This record asks which of 12 crystals that contain titanium has a density of states near the Fermi level of 0.32 states/eV per atom, to within 0.03 states/eV per atom. The density of states near the Fermi level is calculated for one candidate at a time with LDA in GPAW.

Previous calculations supply the mean nearest-neighbour distance of each candidate, shown in the table that follows.

| candidate | structure | mean nearest-neighbour distance (Å) |
|---|---|---|
| Hf2TiAlC4 | Pmmm | 2.197 |
| TiB | Pnma | 2.052 |
| NaTiSeS | Pmm2 | 2.425 |
| TiNb2C3 | Immm | 2.170 |
| Li2TiAl | Heusler | 2.628 |
| TiGaFe2 | Heusler | 2.469 |
| TiGaCu2 | Heusler | 2.547 |
| ScTiN2 | P4/mmm | 2.139 |
| TiBeSi | P6_3/mmc | 2.274 |
| TiCu3 | Fm-3m | 2.498 |
| TiTaPb2O6 | P4/mmm | 2.114 |
| TiMo | C2/m | 2.634 |

Among crystals that contain titanium, a larger mean nearest-neighbour distance has mostly gone with a higher density of states near the Fermi level in earlier results. The search used this as a guide.

TiGaCu2 is calculated first and gives 0.40 states/eV per atom.

With the result too high, the next choice is TiCu3, which has a smaller mean nearest-neighbour distance (2.498 Å). The calculation gives 0.72 states/eV per atom.

TiCu3 did not follow the expected tendency and moved away from the target, so mean nearest-neighbour distance is only a partial guide. Further candidates follow. To bring the value down, a candidate with a smaller mean nearest-neighbour distance is needed. Hf2TiAlC4, whose mean nearest-neighbour distance is 2.197 Å, gives 0.32 states/eV per atom.

That matches 0.32 states/eV per atom closely enough, so the search stops after three runs.